Here the biaxial strain in the (10-10) plane is varied until the volume per atom of LuYAl2O6 (P-3m1) lies within 0.02 Å³ of 11.77 Å³. Every run uses r2SCAN and the program VASP 6.6.1. The settings at which a run can be made are -2, -1, 0, +1 and +2 %, and none besides.

The opening run is made at 0 %, and it returns 11.54 Å³. As the current value is too low and stretching a crystal usually gives it more volume, the search moves to +2 %. This gives 11.77 Å³. We are within the tolerance, so the search is complete.